**Screening crystals of three elements by maximum zone-centre phonon frequency without LO shift**

The task: find, among 11 crystals of three elements, a crystal whose maximum zone-centre phonon frequency without LO shift equals 255 cm⁻¹ to within 20 cm⁻¹. r2SCAN calculations in VASP 6.6.1 handle one candidate at a time. Earlier calculations supply the bulk modulus for all candidates. We list them in the table below.

```json
[
  {"candidate": "Ca3GeO (Pm-3m)", "bulk modulus (GPa)": 64},
  {"candidate": "LaLuO3 (P3m1)", "bulk modulus (GPa)": 136},
  {"candidate": "Al4As3P (P-43m)", "bulk modulus (GPa)": 80},
  {"candidate": "GaAgO2 (R-3m)", "bulk modulus (GPa)": 161},
  {"candidate": "Ga3AsP2 (Imm2)", "bulk modulus (GPa)": 84},
  {"candidate": "VInO4 (Cmcm)", "bulk modulus (GPa)": 88},
  {"candidate": "Hg2TeS (I-42d)", "bulk modulus (GPa)": 48},
  {"candidate": "Hg4TeSe3 (Pmm2)", "bulk modulus (GPa)": 47},
  {"candidate": "Ga2PN (P-4m2)", "bulk modulus (GPa)": 127},
  {"candidate": "HfTiN2 (P4/mmm)", "bulk modulus (GPa)": 288},
  {"candidate": "GaBP2 (P3m1)", "bulk modulus (GPa)": 111}
]
```

For crystals of three elements, earlier results link a higher bulk modulus mostly to a higher maximum zone-centre phonon frequency without LO shift. We pick candidates with this in mind.

We start with Ca3GeO, which gives 358 cm⁻¹.

The result exceeds the target. Next comes Hg4TeSe3, whose bulk modulus is lower at 47 GPa, and it yields 166 cm⁻¹.

A linear estimate from the last two results suggests a bulk modulus of roughly 55 GPa. The closest remaining candidate is Hg2TeS (48 GPa), which yields 247 cm⁻¹.

That matches the target 255 cm⁻¹ within the tolerance, and the search stops at this crystal after three runs.